Finding the strain along [1-100] under uniaxial stress that gives MoAsF (R3m) the wanted volume per atom

To find the strain along [1-100] under uniaxial stress that gives MoAsF (R3m) a volume per atom of 16.170 Å³ (within 0.008 Å³), I ran VASP 6.6.1 with PBE+D3(BJ) at several settings. Keep in mind that the settings are limited to 0, +0.75, +1.5 and +2.25 %.

The first run, at +1.5 %, gave 16.118 Å³. The value is too low. From physics, stretching a crystal usually gives it more volume. So the next run uses +2.25 %. The result is 16.169 Å³. This lies within the tolerance of the target. The search took two runs.